Sought is the crystal among 11 crystals that contain cadmium with a volume per atom of 13.6 Å³, within 0.6 Å³. The volume per atom is calculated one candidate at a time with MACE-MPA-0 in MACE.

For each candidate, the known mean atomic mass is given in the following table.

| candidate | mean atomic mass (u) |
|---|---|
| CdPb3Te2S2 (P4/mmm) | 131.7 |
| GaCdAgPt (F-43m) | 121.3 |
| Mn2CdSiO6 (P-3m1) | 34.6 |
| MgCd3F8 (Immm) | 42.8 |
| Zn3CdO4 (P3m1) | 46.6 |
| GaCd2CuSe4 (Cm) | 84.2 |
| Cd2AsI (R-3m) | 106.7 |
| Cd2SeSO8 (C2/m) | 38.7 |
| Zn2Cd3GeO6 (P3m1) | 53.1 |
| HfCd (P4/nmm) | 145.4 |
| CdZnS2 (I-42d) | 60.5 |

The choice is guided by a trend seen in earlier results for crystals that contain cadmium: the mean atomic mass and the volume per atom mostly rise together. The search starts with Zn2Cd3GeO6, for which 14.9 Å³ is obtained. Since the value is too high, Zn3CdO4 is calculated next for its lower mean atomic mass of 46.6 u. The result is 13.5 Å³. This matches 13.6 Å³ within the tolerance, so the search is concluded with this crystal.